The aim is to find the biaxial strain in the (0001) plane at which the volume per atom of ZrWN2 (P-6) reaches 11.255 Å³, within 0.020 Å³. This is determined by calculations with r2SCAN in VASP. Calculations are available only at the following settings: -3, -2, -1 and 0 %.

An initial calculation at 0 % yields 11.765 Å³.

With the value too high, the relation that stretching a crystal usually gives it more volume determines the side on which to continue. The run at -1 % returns 11.592 Å³.

Fitting a straight line to the two most recent runs gives an estimate of about -2.9 %. The nearest setting that can be used is -3 %, where the result is 11.266 Å³.

The result matches the target within the tolerance, and the workflow stops after three runs.